Calculations with r2SCAN, carried out in GPAW 26.7.0, are used to find the biaxial strain in the (110) plane at which LiCl (rock salt) has an in-plane stress of -2.77 GPa, to within 0.20 GPa. At settings other than -3, -1.5, +1.5 and +3 %, no runs could be done.

The calculation at -1.5 % serves as a starting point and gives -1.25 GPa. The current result is too high, and more stretching needs more tensile stress. This fixes the side on which the next setting is chosen. At -3 % the calculation gives -2.64 GPa. Since this value satisfies the tolerance, the search terminates after two runs.